Identifying a crystal with a prescribed band gap among crystals of space group P4/m

Among 9 crystals of space group P4/m, one with a band gap of 0.48 eV within 0.08 eV is sought. Candidates are calculated one after the other with PBEsol using VASP. Values of the formation energy, obtained in earlier calculations, are available for all candidates and are given below.

```
candidate,formation energy (eV/atom)
CaZrB4C4,-0.37
Sr2ZrTiO6,-3.32
HfCd2SnO6,-1.95
Sc8AlInN10,-1.73
Cs2GeSnCl6,-1.43
CaHfB4C4,-0.33
CaTiB4C4,-0.24
HfTiPb2O6,-2.53
Al5NiRh4,-0.99
```

Among crystals of space group P4/m, a higher formation energy has generally been found to accompany a smaller band gap in earlier results. The selection of candidates is guided accordingly. The search begins with Sr2ZrTiO6, for which the calculation gives 2.33 eV. Since the result exceeds the target, the next candidate is chosen with a higher formation energy. This is Al5NiRh4, with a formation energy of −0.99 eV/atom, and its calculation yields 0.00 eV. Linear estimation from the two latest results indicates a formation energy of about −1.47 eV/atom. Of those remaining, Cs2GeSnCl6 (−1.43 eV/atom) is the nearest, and it gives 0.50 eV. The result matches the target of 0.48 eV within the tolerance, so this crystal is identified as the one sought.